This entry looks for the pressure at which Ga2InAsP2 (P3m1) has a volume per atom of 21.8 Å³, within 0.1 Å³. The runs use r2SCAN in VASP. The choice of setting is limited to 0, 2, 4 and 6 GPa.

First run: 21.3 Å³ at 6 GPa.
So far the result is too low. Since pressure lowers the volume per atom, the search moves to 4 GPa. The value there is 21.8 Å³.
The search ends here, after two runs. The result is within the tolerance.